The share of S replaced by Te is varied until the lattice parameter c of Cd6SeS5 (Cm) lies within 0.0500 Å of 10.0753 Å. The lattice parameter c is obtained with PET-OMat-S in UPET 0.3.1. Only the settings 0, 40, 60, 80 and 100 % are available for calculation.

The search starts at 40 %, which gives 10.4399 Å. The result is above the target. A second run at 80 % is needed to find the direction. It gives 10.8255 Å. A linear estimate from the last two runs places the target near 2 %. The run at 0 %, the nearest available setting, gives 10.0688 Å. The deviation from 10.0753 Å is within the tolerance. In total, the search took three runs.